Finding the biaxial strain in the (001) plane at which Ge4TeSe2S (Pm) reaches a given volume per atom

The question was which biaxial strain in the (001) plane gave Ge4TeSe2S (Pm) a volume per atom of 25.92 Å³, within 0.06 Å³. It was answered with calculations using rVV10 in the unnamed code. The workflow allowed runs at 0, +0.75, +1.5 and +2.25 % and at no other settings.

A first calculation was made at +1.5 %. The result was 26.31 Å³. At this point the result was too high. It is known that stretching a crystal usually gives it more volume. The search therefore moved to +0.75 %, which gave 26.06 Å³. From the last two runs, a linear estimate placed the target near +0.33 %. The nearest available setting, 0 %, gave 25.77 Å³. No setting satisfied the tolerance. The results for the neighbouring settings 0 % and +0.75 % enclosed the target of 25.92 Å³, and the closer one was for +0.75 %, at 26.06 Å³. A straight line through both results crossed the target at about +0.39 %.